### Search for a given maximum zone-centre phonon frequency without LO shift among crystals of space group P4/mmm that contain silver

The question was which of 10 crystals of space group P4/mmm that contain silver had a maximum zone-centre phonon frequency without LO shift of 162.9 cm⁻¹, within 5.0 cm⁻¹. The maximum zone-centre phonon frequency without LO shift was calculated for one candidate at a time with PBEsol in the unnamed code. The mean nearest-neighbour distance of each candidate, known from earlier calculations, was as follows.

```
candidate  mean nearest-neighbour distance (Å)
AgMo3                                     2.71
InAg2Ge                                   2.97
Mg2AgPd                                   2.76
SrZn2Ag                                   2.83
In4AgAu                                   2.83
ZnAgPt2                                   2.75
CuAg2Rh                                   2.69
Co2AgW                                    2.57
Al4Ni3Ag                                  2.50
Y3Zn2Ag                                   3.05
```

In earlier results for crystals of space group P4/mmm that contain silver, those with a larger mean nearest-neighbour distance tended to have a lower maximum zone-centre phonon frequency without LO shift. Candidates were chosen with this in mind. For the first candidate, ZnAgPt2, the result was 211.1 cm⁻¹. To bring the value down, SrZn2Ag was calculated next, its mean nearest-neighbour distance being 2.83 Å and thus larger. The result was 160.3 cm⁻¹. This crystal matched the target of 162.9 cm⁻¹, and the search was ended after two runs.